Here, 15 films with (11-20) faces are candidates. One of them should have an ionisation energy of 7.0 eV, within 0.1 eV. The candidates are calculated one by one with PBE, using GPAW. The crystal structures were relaxed beforehand with PBEsol. This is a different method.

For each candidate, band gap has already been calculated. The results are given in the table.

| candidate | crystal structure | film | band gap (eV) |
|---|---|---|---|
| ZnTe(11-20) | P6_422 | 7.8 Å | 0.68 |
| ZnHgSeS(11-20) | P3m1 | 8.0 Å | 1.37 |
| Al3SbAs2(11-20) | P3m1 | 4.1 Å | 1.72 |
| MgZnO2(11-20) | R3m | 9.7 Å | 1.93 |
| In2CS(11-20) | R3m | 5.7 Å | 0.45 |
| Cd2AsCl(11-20) | P3m1 | 8.9 Å | 0.74 |
| AlGaInP3(11-20) | P3m1 | 5.9 Å | 0.59 |
| GaAlP2(11-20) | R3m | 3.9 Å | 2.09 |
| In2TeC(11-20) | R3m | 7.9 Å | 0.70 |
| Al2O3(11-20) | R-3 | 4.8 Å | 3.56 |
| MgZn3O4(11-20) | P3m1 | 6.5 Å | 1.81 |
| BiSb3(11-20) | R3m | 6.6 Å | 0.24 |
| ZnSiN2(11-20) | P3m1 | 9.1 Å | 1.12 |
| Cd2PI(11-20) | P3m1 | 8.7 Å | 1.37 |
| TiSiGeC(11-20) | P3m1 | 7.3 Å | 0.38 |

It has been found for films with (11-20) faces that, where the band gap is larger, the ionisation energy is mostly higher as well. This guides the search.

A first calculation is made for ZnHgSeS(11-20). It gives 5.6 eV. This is too low. So a crystal with a larger band gap is taken next: Al2O3(11-20), with 3.56 eV. It gives 7.0 eV. With this crystal, the search is complete after two runs.